# Locating the target minimum direct gap in a screen of crystals of space group Cm that contain sulfur

This report tracks a search among 11 crystals of space group Cm that contain sulfur for a minimum direct gap of 1.7 eV within 0.1 eV, using GLLB-SC in GPAW 26.7.0, one candidate per run. Before these calculations, all structures had been relaxed with PBEsol.

For guidance, the table gives the mean atomic mass of every candidate, already known.

| candidate | mean atomic mass (u) |
|---|---|
| BePb4SeS4 | 105 |
| ZnCd3Se2S2 | 78 |
| Mg2Sn2SeS3 | 58 |
| MgPb4SeS4 | 106 |
| Mg3Pb3Se2S4 | 82 |
| MgCd3Se2S2 | 73 |
| Mg3Zn3Se2S4 | 46 |
| ZnPbS2 | 84 |
| Ge2Bi2Te3SeS | 117 |
| Ge3Te2S | 84 |
| AlGa2InS6 | 47 |

For crystals of space group Cm that contain sulfur, earlier results link a higher mean atomic mass mostly to a smaller minimum direct gap. The next candidate is chosen accordingly.

We start with AlGa2InS6. Its minimum direct gap comes out as 3.1 eV.

Too high. We move to a higher mean atomic mass and take ZnPbS2 (84 u), which gives 2.6 eV.

Since the value is too high, we pick MgPb4SeS4, whose mean atomic mass is higher at 106 u. The result is 1.6 eV.

This crystal is therefore the one looked for. Search complete after three runs.